To find a formation energy of −0.8236 eV/atom within 0.0500 eV/atom among 9 crystals of space group C2/m, the candidates are calculated one by one with PET-MAD-S 1.6 in UPET.

For all candidates, the mean atomic mass is already available, as listed below.

\begin{tabular}{lr}
\hline
candidate & mean atomic mass (u) \\
\hline
Ca4NbAsS8 & 41.8 \\
Li3Zn2Bi2 & 81.4 \\
Ca4NbSbS8 & 45.1 \\
AlIn2Sb2N & 85.7 \\
NaCu3S2 & 46.3 \\
Ca4NbBiS8 & 51.3 \\
Ta2Cl & 132.4 \\
ZrTi2VC4 & 35.7 \\
Ta2S5 & 74.6 \\
\hline
\end{tabular}

The choice of candidates is guided by earlier results for crystals of space group C2/m, in which a higher mean atomic mass mostly coincides with a higher formation energy. First, Li3Zn2Bi2 is calculated, giving a formation energy of −0.3337 eV/atom. This result is too high, so the next candidate has a lower mean atomic mass: Ca4NbBiS8, with 51.3 u. It gives −1.5084 eV/atom. A linear estimate from the last two results puts the target near a mean atomic mass of 68.8 u. The nearest remaining candidate is Ta2S5 (74.6 u), which yields −0.8237 eV/atom. This crystal matches the target −0.8236 eV/atom, so the search stops here after three runs.